Band gap across crystals that contain hydrogen

Using PBE+D3(BJ) in the unnamed code, candidates from 13 crystals that contain hydrogen are calculated one after the other until one has a band gap within 0.2 eV of 3.2 eV. From earlier runs, the volume per atom of each candidate is as follows.

<table>
<tr><th>candidate</th><th>structure</th><th>volume per atom (Å³)</th></tr>
<tr><td>Zn2H10C8O11</td><td>P1</td><td>10.0</td></tr>
<tr><td>Na3TeH</td><td>Pm-3m</td><td>20.0</td></tr>
<tr><td>HC2</td><td>P6/mmm</td><td>9.7</td></tr>
<tr><td>H2C2O</td><td>P-1</td><td>10.4</td></tr>
<tr><td>H14C4N10Cl2O</td><td>P1</td><td>10.4</td></tr>
<tr><td>SnH3</td><td>ReO3 type</td><td>15.2</td></tr>
<tr><td>H2C2O</td><td>P2_1</td><td>10.5</td></tr>
<tr><td>H4CO</td><td>P2_12_12_1</td><td>8.4</td></tr>
<tr><td>H7C2SN</td><td>Cc</td><td>9.4</td></tr>
<tr><td>Na3HSe</td><td>Pm-3m</td><td>17.5</td></tr>
<tr><td>BH12C3N</td><td>R3m</td><td>8.0</td></tr>
<tr><td>MgH2</td><td>CdCl2 type</td><td>10.1</td></tr>
<tr><td>MgH2O2</td><td>P-3m1</td><td>8.0</td></tr>
</table>

Earlier results for crystals that contain hydrogen show that those with a larger volume per atom mostly have a smaller band gap. This guides the choice among the candidates.

Starting with H14C4N10Cl2O, the result is 4.1 eV. Above target, so the next pick is H2C2O (P2_1), whose volume per atom, 10.5 Å³, is larger. Result: 3.6 eV. With the value too high, Na3HSe comes next for its larger volume per atom of 17.5 Å³, and it gives 3.1 eV. Na3HSe meets the target with 3.1 eV, after three runs.